The search seeks, among 14 crystals that contain silicon, one with an estimated Vickers hardness of 3.5 GPa to within 0.3 GPa, calculating each candidate in turn with PBEsol in VASP. The bulk modulus of each candidate, known from earlier calculations, is listed below.

\begin{tabular}{lrr}
\hline
candidate & structure & bulk modulus (GPa) \\
\hline
Si2Sn & I-4m2 & 70.46 \\
SiC3 & Imm2 & 287.05 \\
SiSn5 & P-3m1 & 45.35 \\
SiGeSn2 & P-4m2 & 57.34 \\
Si3Ge2SnN8 & Pm & 155.10 \\
Si5Sn2C & Cmm2 & 87.20 \\
SiGe & R-3m & 81.05 \\
SiGe2Sn3 & P3m1 & 52.64 \\
Si2Sn & P3m1 & 68.81 \\
SiGe4Sn & P3m1 & 63.38 \\
SiSn & zinc blende & 61.31 \\
Si3Ge & R-3m & 87.54 \\
Si9Ge2Sn & Cm & 83.25 \\
Si5Sn & I-4m2 & 81.38 \\
\hline
\end{tabular}

The choice is guided by earlier results for crystals that contain silicon, in which the estimated Vickers hardness is mostly higher where the bulk modulus is higher.

For Si3Ge, the first candidate, the estimated Vickers hardness comes out as 8.8 GPa.

Too high, so the search turns to a lower bulk modulus, choosing SiGe2Sn3 (52.64 GPa), which gives 4.1 GPa.

From the last two results, a linear estimate gives a bulk modulus of about 48.18 GPa. The closest candidate left is SiSn5 (45.35 GPa), which gives 3.5 GPa.

The search ends here, as this crystal fulfils the requirement.